Choosing among crystals of space group Fm-3m that contain oxygen to match a set Debye temperature

Using PET-OMat-S in UPET, we look through 13 crystals of space group Fm-3m that contain oxygen one by one for a Debye temperature of 310.39 K, within 10.00 K. Below, each candidate is listed with its known mean atomic mass.

```
candidate  mean atomic mass (u)
Sr2GaSbO6                 46.27
Ba2LaNbO6                 60.25
CoWPb2O6                  75.32
Ba2FeTeO6                 55.41
Ba2LuNbO6                 63.85
K2WSnO6                   47.67
BaCaMn2O6                 38.33
Ba2CaTeO6                 53.83
BaSrHf2O6                 67.79
La2MnFeO6                 48.46
Ca2NiMoO6                 33.08
Ba2TaAlO6                 57.86
Ba2MnTeO6                 55.32
```

In earlier work on crystals of space group Fm-3m that contain oxygen, the Debye temperature has generally been lower where the mean atomic mass is higher, so we pick candidates with that in mind. For La2MnFeO6, the first candidate, the calculated Debye temperature is 411.15 K. Too high, then, so we look for a higher mean atomic mass and pick Ba2LaNbO6 (60.25 u). The result is 353.62 K. The last two results, taken on a straight line, reach the target at a mean atomic mass of approximately 69.11 u. The candidate closest to this value is BaSrHf2O6 (67.79 u), for which the result is 484.69 K. For BaSrHf2O6, the result moves away from the target, which the rule of thumb did not lead us to expect. Other factors besides the mean atomic mass must play a part, so the search goes on. Since the value is too high, a crystal with a higher mean atomic mass comes next. That is CoWPb2O6, at 75.32 u, and it yields 318.08 K. This is the crystal we were looking for, so the search ends here.